## Finding the biaxial strain in the (001) plane that gives ZrTiSi2 (Pmn2_1) a specified density

At which biaxial strain in the (001) plane does the density of ZrTiSi2 (Pmn2_1) come to 5.077 g/cm³, within 0.009 g/cm³? Calculations with PBE, carried out in VASP 6.6.1, are used to answer this. Calculations can be carried out only at the following settings: -2.4, -1.6, -0.8 and 0 %.

The initial calculation at 0 % yields 4.957 g/cm³. The current value is too low. It is known that stretching a crystal usually lowers its density, so the search continues with -1.6 %, which yields 5.077 g/cm³. This is within the tolerance, and the search ends here.